At which biaxial strain in the (0001) plane does the volume per atom of TaNb5C6 (R32) reach 12.946 Å³, within 0.020 Å³? We answer this with r2SCAN calculations in VASP. Keep in mind that runs are possible only at -1.5, -1, -0.5 and 0 %.

We start at 0 % and obtain 13.147 Å³.

At this point the value is too high. Recall that stretching a crystal usually gives it more volume. Following this, we move to −0.5 %, which gives 13.043 Å³.

The linear estimate from the two latest results is about −0.97 %. The closest setting to that is −1 %, which gives 12.936 Å³.

That is within the tolerance, and the search ends here.